To find a density of 5.50 g/cm³ within 0.20 g/cm³ among 14 crystals that contain cobalt, the candidates are calculated one by one with CHGNet 0.3.0 in the chgnet package.

For all candidates, the mean atomic mass is already available, as listed below.

```
candidate          mean atomic mass (u)
FeCoNiPd (P2/m)                    70.0
Mn2CoGe (F-43m)                    60.4
Mn2CoNi (P4/mmm)                   56.9
MnFe2Co (R3m)                      56.4
SrCoCO2 (P4/mmm)                   38.1
Mn3Co2O5 (R-3m)                    36.3
Zr2CoP (P2_1/m)                    68.1
Al8CoCuRh2 (Cmmm)                  45.3
SrCo2As2 (I4/mmm)                  71.1
CoRh (P4/mmm)                      80.9
AlCoAg (P3m1)                      64.6
FeCo3 (Pmm2)                       58.2
CoPd (R-3m)                        82.7
MnGaCo2 (Heusler)                  60.6
```

Within crystals that contain cobalt, earlier results link a higher mean atomic mass to a higher density in most cases. The candidates are chosen accordingly.

For FeCoNiPd, the first candidate, the calculation gives 9.48 g/cm³. This result is too high, so the next candidate has a lower mean atomic mass: SrCoCO2, with 38.1 u. It gives 5.55 g/cm³. This crystal fulfils the condition, which concludes the search.